Among 10 crystals of three elements, I looked for one with a density of 7.107 g/cm³, within 0.200 g/cm³, calculating one at a time with SevenNet-l3i5 in SevenNet 0.13.0.

Below is the mean atomic mass of each candidate, which was known beforehand.

| candidate | mean atomic mass (u) |
|---|---|
| Hf3TiS8 (P-4m2) | 69.98 |
| Si3GeO8 (C2) | 23.74 |
| CuPd2Sn (P4/mmm) | 98.77 |
| Mg3Zn2O5 (I4/mmm) | 28.37 |
| LaFe2Si2 (I4/mmm) | 61.35 |
| Cu3SbS4 (P-43m) | 55.08 |
| Lu3In2P5 (C2/m) | 90.94 |
| TaNbO5 (Pmmm) | 50.55 |
| BaHF (half-Heusler) | 52.45 |
| SiGeO4 (Pmma) | 27.45 |

For crystals of three elements, previous results suggest that the mean atomic mass and the density mostly rise together. Candidates with a higher mean atomic mass should therefore have a higher density, and I chose on that basis. Mg3Zn2O5 came first and gave 4.765 g/cm³. Since the result was too low, I moved to a crystal with a higher mean atomic mass, Cu3SbS4 (55.08 u), and got 4.287 g/cm³. Contrary to the rule of thumb, Cu3SbS4 ended up further from the target, so other things besides the mean atomic mass matter too. With the result too low, CuPd2Sn came next because of its higher mean atomic mass (98.77 u). It gave 10.334 g/cm³. Going by a straight line through the last two results, a mean atomic mass of about 75.45 u should hit the target. That made Hf3TiS8, with 69.98 u, the next choice, and it gave 5.742 g/cm³. With the result too low, Lu3In2P5 came next because of its higher mean atomic mass (90.94 u). It gave 7.120 g/cm³. That puts it within the tolerance, so I stopped the search with this crystal.